The search described below seeks the share of Al replaced by Ga at which AlAgS2 (P3m1) has a band gap of 1.02 eV, within 0.05 eV, with every run done with optB86b-vdW in VASP 6.6.1. Runs are available at 0, 33.3, 66.7 and 100 % and at no other settings, which means the setting in question can only be one of these.

The search begins at 33.3 %, where the result is 1.35 eV. Being too high, this value calls for a second run to settle the direction, made at 100 % and giving 0.80 eV. A linear estimate from the last two results places the target near 73 %. The closest setting available is 66.7 %, where the value is 1.02 eV. That is close enough to 1.02 eV to fall within the tolerance, and no further runs were needed.